The aim here is to find the strain along [100] under uniaxial stress at which the density of SiGeO4 (Cmmm) reaches 5.20 g/cm³, within 0.01 g/cm³. This is done with calculations using PBEsol in GPAW. It should be kept in mind that runs are possible only at 0, +1, +2 and +3 %.

At 0 %, the first calculation gives 5.24 g/cm³. At this stage the value is too high. Since stretching a crystal usually lowers its density, the search moved to +2 %, and the calculation there gave 5.16 g/cm³. A linear estimate from the last two runs gives about +1.0 %. The next run is therefore made at +1 %, the nearest available setting, and gives 5.20 g/cm³. Since this lies within the tolerance, no further runs are needed.

The following table gathers every run from this section, listed in the order they were made.

| strain (%) | density (g/cm³) |
|---|---|
| 0 | 5.24 |
| 2 | 5.16 |
| 1 | 5.20 |